### Required biaxial strain in the (0001) plane for a given mean nearest-neighbour distance of MnCdSe2 (R-3m)

The question is at which biaxial strain in the (0001) plane the mean nearest-neighbour distance of MnCdSe2 (R-3m) reaches 2.7338 Å, within 0.0030 Å. I answer it with PBEsol calculations in VASP. For this check, calculations are possible at -2.4, -1.2, 0, +1.2 and +2.4 % only, and I cannot add intermediate settings.

A first calculation at −2.4 % yields 2.6829 Å. Status: the value is too low. From physics, stretching a crystal usually moves its atoms apart. I therefore ran −1.2 % next, which returned 2.6957 Å. A linear estimate from the last two points puts the target near +2.4 %. I ran the closest setting, +2.4 %, and got 2.7343 Å. That is within tolerance, so I stopped there.